A search of films that contain oxygen for a target work function

Here we search 10 films that contain oxygen for one with a work function of 4.868 eV, accepting a deviation of 0.070 eV. The calculations, made one candidate at a time, use r2SCAN in the unnamed code. Before we begin, it is helpful to see the mean nearest-neighbour distance of each candidate. The values in the table come from earlier calculations.

| candidate | crystal structure | film | mean nearest-neighbour distance (Å) |
|---|---|---|---|
| MgZn4O5(100) | C2/m | 8.7 Å | 1.9759 |
| Sr2Ca2BiSbO(100) | I4mm | 11.9 Å | 2.7441 |
| ZrTi2O(100) | Cmmm | 4.7 Å | 2.1391 |
| Ca2CuO3(100) | Immm | 6.5 Å | 1.9940 |
| Ti6NO(10-10) | P-31c | 8.9 Å | 2.0409 |
| Ti3Nb3Se2O10(010) | – | 10 Å, Se at the surface | 2.0150 |
| CaRuO3(100) | Pnma | 11.1 Å | 2.0160 |
| Ti8Ag2O5(10-11) | – | 11 Å, Ag at the surface | 2.0930 |
| HfNbO4(001) | I4_1/a | 10.4 Å | 1.9818 |
| Mg3Zn2O5(100) | C2/m | 8.6 Å | 1.9713 |

Within films that contain oxygen, earlier results show that the work function is mostly smaller when the mean nearest-neighbour distance is larger. This observation guides the choice that follows.

Our starting candidate is HfNbO4(001), whose work function is found to be 3.682 eV. We are below the target, so we look for a smaller mean nearest-neighbour distance. The choice falls on Mg3Zn2O5(100), with 1.9713 Å, which gives 5.130 eV. This is too high, so we next choose a crystal with a larger mean nearest-neighbour distance: MgZn4O5(100), whose mean nearest-neighbour distance is 1.9759 Å. It gives 4.909 eV. This is the crystal we were looking for, and the search ends here after three runs.